Finding the biaxial strain in the (001) plane at which Mg3Ti2O7 (Cmc2_1) has the wanted density

The question for Mg3Ti2O7 (Cmc2_1) is at which biaxial strain in the (001) plane its density reaches 3.914 g/cm³, within 0.009 g/cm³. We answer it with PET-MAD-S 1.6 calculations in UPET. We can run the calculation at -1.2, 0, +1.2 and +2.4 %, but not at settings between these values.

Our first calculation was done at +1.2 %. It gives 3.794 g/cm³.

Our current value was too low. Physics helps here: stretching a crystal usually lowers its density. That fixes the side of the next setting, -1.2 %, and the run there gave 3.920 g/cm³.

This result is inside the tolerance, so the search is complete.

Between the runs, an interpolation suggests that 3.914 g/cm³ would be hit at about -1.09 %.